### Finding the strain along [001] under uniaxial stress at which InCuAu2Sn2 (Immm) attains a chosen volume per atom

This section concerns the strain along [001] under uniaxial stress needed for the volume per atom of InCuAu2Sn2 (Immm) to reach 21.017 Å³, within a tolerance of 0.005 Å³. I ran PET-OMat-S calculations in UPET at successive settings. Calculations can be carried out only at the following settings: 0, +0.8, +1.6 and +2.4 %.

I started the search at 0 %, which gave 20.962 Å³. The value obtained so far was too low. Since stretching a crystal usually gives it more volume, I chose +1.6 % as the next setting, which gave 21.019 Å³.

The result agrees with the target within the tolerance, and the search was complete after two runs. Interpolating between the runs, exactly 21.017 Å³ would be reached at about +1.544 %.